### Finding the biaxial strain in the (0001) plane at which LiMgPt4 (P-6) reaches a target density

The aim is to find the biaxial strain in the (0001) plane at which LiMgPt4 (P-6) has a density of 14.931 g/cm³, to within 0.030 g/cm³. I use PBEsol in VASP. I can run calculations only at the following settings: 0, +1.2, +2.4 and +3.6 %.

I start at +3.6 % and obtain 14.712 g/cm³. My current result is too low, and stretching a crystal usually lowers its density. I therefore chose +2.4 % and obtained 14.922 g/cm³. It matches the target of 14.931 g/cm³ within the tolerance. Search complete.